### Which of the antimony-doped crystals has the required maximum gap near the Fermi level?

Worked exercise: from a list of 11 antimony-doped crystals, identify one with a maximum gap near the Fermi level of 0.800 eV, give or take 0.020 eV. The calculations use rev-vdW-DF2 in VASP and are done one by one.

The table below gives the distance to the site's neighbours of each candidate, taken from earlier calculations.

| candidate | crystal structure | defect | mean distance to neighbours (Å) |
|---|---|---|---|
| CdH2O2 | P-3m1 | Sb-doped, cell of 45 atoms | 2.3155 |
| ZrSe2 | CdI2 type | Sb-doped, cell of 27 atoms | 2.7990 |
| WMo3Te8 | P-6m2 | Sb-doped, cell of 36 atoms | 2.7487 |
| GeBi2Te4 | R3m | Sb-doped, cell of 28 atoms | 3.1134 |
| WSeS | P-6m2 | Sb-doped, cell of 24 atoms | 2.7508 |
| WMoTe4 | P-6m2 | Sb-doped, +1% biaxial strain in the (0001) plane, cell of 24 atoms | 2.7711 |
| Al8Se7S | Pm | Sb-doped, cell of 32 atoms | 2.6473 |
| Al2TeSe | P3m1 | Sb-doped, cell of 32 atoms | 2.6536 |
| MoTeSe | P6_3mc | Sb-doped, cell of 24 atoms | 2.7928 |
| SnPb3O4 | P4mm | Sb-doped, cell of 32 atoms | 2.1227 |
| Ge4SnTe4S | R3m | Sb-doped, cell of 30 atoms | 2.9112 |

Among antimony-doped crystals, a larger distance to the site's neighbours has mostly gone with a smaller maximum gap near the Fermi level in earlier results, and this guides which candidate to try.

The first candidate is Sb-doped WMoTe4, whose maximum gap near the Fermi level comes out at 0.407 eV.

The target has not been reached, and so the next choice is Sb-doped CdH2O2, with a smaller distance to the site's neighbours (2.3155 Å). This gives 1.371 eV.

Drawing a straight line through the two most recent results, we expect the target near a distance to the site's neighbours of 2.5854 Å. The closest remaining candidate is Sb-doped Al8Se7S, at 2.6473 Å, which yields 0.814 eV.

This is the crystal that meets the target of 0.800 eV, and we stop after three runs.